The target is a band gap of 0.94 eV, within 0.10 eV, among 11 crystals that contain arsenic. Calculations with r2SCAN in the unnamed plane-wave code were done for one candidate at a time.

The following table lists the known mean atomic mass of each candidate.

```
candidate,mean atomic mass (u)
ScAlAsN (P3m1),40.2
B4As3P (Cm),37.4
In5As2P3 (Cm),81.7
MoAs (Pnma),85.4
AlGa5As2P4 (Cm),54.1
Al7GaAs8 (P-4m2),53.6
GaInAs2N4 (P3m1),48.8
KAs4IO6 (P6/mmm),46.8
Al6AsN5 (P31m),25.6
AlGa5Sb2As4 (P1),76.6
Al2GaAs3 (Imm2),58.1
```

For crystals that contain arsenic, earlier results suggest that a higher mean atomic mass usually goes with a smaller band gap. This trend helped to decide which candidate to try next.

1. First, KAs4IO6 was calculated, and the result is 3.04 eV.
2. Since the result is too high, I moved to MoAs, whose mean atomic mass is higher at 85.4 u, and this gives 0.00 eV.
3. The last two results give a linear estimate of about 73.5 u for the mean atomic mass. Among those left, AlGa5Sb2As4 comes nearest at 76.6 u, and its result is 0.71 eV.
4. As this is too low, a crystal with a lower mean atomic mass was needed, and Al2GaAs3, at 58.1 u, gives 1.80 eV.

The search therefore ended without a match. On the basis of the results so far and the rule guiding the search, the crystal being sought should have a mean atomic mass between 58.1 u and 76.6 u, yet none of the untried candidates falls within that range. The closest result was that of AlGa5Sb2As4, at 0.71 eV.